### The elastic constant C44 of crystals that contain cadmium and the search for a specified value

Calculations with SevenNet-0+D3(BJ), performed in SevenNet 0.13.0 for one candidate at a time, are used to find which of 12 crystals that contain cadmium has an elastic constant C44 of 15 GPa to within 2 GPa. The formation energy of each candidate is known from earlier calculations and is listed below.

```
candidate,structure,formation energy (eV/atom)
MgCdGe2O6,R3,-1.896
CdH2O2,P-3m1,-1.113
Mg2Cd2TeSe3,P3m1,-0.803
HfCdO3,R3c,-2.618
CdSe,wurtzite,-0.568
ZnBeCdTe3,P3m1,-0.310
MnCdSe2,R3m,-0.480
MgCdS2,R3m,-1.086
Be4CdSe5,I-4m2,-0.709
In2CdO4,spinel,-1.547
MgCdGeSnO6,R3,-1.881
CdS,wurtzite,-0.678
```

The choice of candidates is guided by earlier results for crystals that contain cadmium, in which a higher formation energy mostly accompanies a lower elastic constant C44. Starting with CdS, one obtains an elastic constant C44 of 12 GPa. Since the result is too low, the search moves to a lower formation energy. The candidate Mg2Cd2TeSe3, whose formation energy is −0.803 eV/atom, gives 10 GPa. The result for Mg2Cd2TeSe3 moved away from the target, contrary to the rule of thumb. The formation energy is evidently not the only factor, and the search continues. Since the result is too low, the search moves to a lower formation energy. The candidate MgCdS2, whose formation energy is −1.086 eV/atom, gives 15 GPa. Accordingly, this is the crystal sought, and the search is concluded.